Which of 11 crystals of space group I4/mmm has a Fermi velocity of 4.38 ×10⁵ m/s, within 0.40 ×10⁵ m/s? Candidates are calculated one by one with PBE in ABINIT 10.8.3. For each candidate, volume per atom is already known from earlier calculations:

| candidate | volume per atom (Å³) |
|---|---|
| Al2Pb | 22.6 |
| Al2Cd | 18.9 |
| BaSi2 | 24.1 |
| In | 27.5 |
| Al3W | 15.2 |
| SiGe2 | 18.8 |
| Al | 17.0 |
| TaNi3 | 12.4 |
| Pt2Si | 15.8 |
| Al3Mo | 15.2 |
| Si2Sn | 19.8 |

Earlier results on crystals of space group I4/mmm show a trend: where volume per atom is larger, Fermi velocity is mostly higher. Candidates are chosen with this in mind.

First candidate: BaSi2. Fermi velocity: 8.51 ×10⁵ m/s. This is too high, so a crystal with a smaller volume per atom comes next: Si2Sn, whose volume per atom is 19.8 Å³. It gives 11.80 ×10⁵ m/s. Against expectation, Si2Sn lands further from the target. So volume per atom is not the only factor. Result too high. Next candidate TaNi3, volume per atom 12.4 Å³, smaller than before. Result 4.25 ×10⁵ m/s. That matches the target of 4.38 ×10⁵ m/s, so this crystal is the answer. Search closed after three runs.